CdTe (zinc blende): finding the thickness of a film with (110) faces that gives a chosen minimum direct gap

Which thickness of a film with (110) faces brings the minimum direct gap of CdTe (zinc blende) to 1.237 eV, within 0.010 eV? Calculations with LDA, carried out in GPAW, settle this. The settings open to calculation are 6.8, 9.1, 11.3 and 13.6 Å.

A first calculation at 9.1 Å gives 1.367 eV. This is too high. One run does not show which way to go, so a second run follows at 13.6 Å. It gives 1.147 eV. The runs at 9.1 Å and 13.6 Å lie on either side of the target. We therefore calculate at 11.3 Å, obtaining 1.232 eV. This lies within the tolerance. The search ends here.